Adjusting pressure to set the mean nearest-neighbour distance of VB2 (P6/mmm)

Calculations with r2SCAN in the unnamed code were used to find the pressure at which the mean nearest-neighbour distance of VB2 (P6/mmm) came to 1.8932 Å, to within 0.0010 Å. Runs were available for 0, 5, 10 and 15 GPa, and only for these.

Starting at 15 GPa, the calculation returned 1.8846 Å. 5 GPa was run next and gave 1.9023 Å. It lay on the side indicated by physics, since pressure usually brings the atoms closer together and the value so far had been too low. Taking a straight line through the previous two runs, the target lay at about 10.1 GPa. 10 GPa was the nearest setting available and gave 1.8932 Å. The search ended here, since the result was within the tolerance.